# Share of Te replaced by Se and the band gap of MoTe2 (single layer)

Target: a band gap of 1.36 eV (within 0.02 eV) for MoTe2 (single layer). The share of Te replaced by Se is varied and each setting is calculated with PBE in CP2K 2026.2. The entries for this crystal cover 0, 16.7, 50, 83.3 and 100 % and no other settings.

At 16.7 %, the starting point, the result is 1.09 eV. This is too low, and one run does not show which way to go, so a second run is made at 83.3 %. It gives 1.35 eV. This is within the tolerance of the target, and the search ends after two runs.